The task is to find which of 13 crystals that contain nitrogen has a minimum direct gap of 3.256 eV, within 0.080 eV. The minimum direct gap is calculated for one candidate at a time, with mBJ in VASP. The structures used here come from an earlier relaxation with PBEsol. Known values of the mean atomic mass for the candidates are these.

\begin{tabular}{lrr}
\hline
candidate & structure & mean atomic mass (u) \\
\hline
Al3Si6N11 & P4bm & 20 \\
HfGe2N4 & R3m & 54 \\
CsCdN3O6 & R3 & 35 \\
YSc2Ga2N5 & R-3m & 39 \\
Y2Al3GaN6 & Cm & 34 \\
Sc3GaInN5 & Cm & 39 \\
Ga2InN3 & R3 & 49 \\
Hf3Ge3N8 & Pm & 62 \\
Al3InN4 & Cm & 31 \\
AlGaIn2N4 & Pc & 48 \\
MgSnN2 & P3m1 & 43 \\
Ge5SnN8 & R-3m & 42 \\
Ga2InN3 & I-4m2 & 49 \\
\hline
\end{tabular}

Earlier results cover crystals that contain nitrogen. In them, a smaller minimum direct gap usually accompanies a higher mean atomic mass. That trend guides which candidate comes next.

The first candidate is AlGaIn2N4. Its minimum direct gap comes out at 1.936 eV. The result is below the target. So a crystal with a lower mean atomic mass comes next: Al3InN4, at 31 u. It yields 3.205 eV. This crystal is the one sought. The search ends.